The aim is a Fermi velocity of 14.431 ×10⁵ m/s for Ag (fcc), within 0.010 ×10⁵ m/s, and the pressure needed for it is determined by calculation (PBE+D3(BJ), VASP 6.6.1). The choice of setting is confined to 0, 1.5, 3, 4.5 and 6 GPa, as runs cannot be performed anywhere else.

A first run was made at 0 GPa, giving 14.192 ×10⁵ m/s.

The first run was made at an end of the available range, and the value obtained was too low. Only settings on one side therefore remain, and 3 GPa is used next. A value of 14.316 ×10⁵ m/s is obtained.

According to a straight line through the last two points, the target lies at about 5.8 GPa. A run at the nearest setting, 6 GPa, yielded 14.426 ×10⁵ m/s.

The result lies within the tolerance of the target, and no further runs are made. In total, three runs were required.

The runs reported so far are collected in the following table, in the order in which they were made.

| pressure (GPa) | mean Fermi velocity (×10⁵ m/s) |
|---|---|
| 0 | 14.192 |
| 3 | 14.316 |
| 6 | 14.426 |